At which biaxial strain in the (0001) plane does the maximum atomic spin moment of FeNi3 (R-3m) reach 2.502 μB, within 0.010 μB? Calculations with PBE in FLEUR MaX-R8.1 answer this. Geometries come from a prior relaxation with PBEsol. The settings open to calculation are -1.5, 0, +1.5 and +3 %, and no others.

First run at 0 %: 2.413 μB.
Too low, with no direction known from one run. A second run at -1.5 % yields 2.310 μB.
By a straight line through the last two runs, the target lies near +1.3 %. At +1.5 %, the nearest available setting, the result is 2.508 μB.
This is within the tolerance. The search is complete after three runs.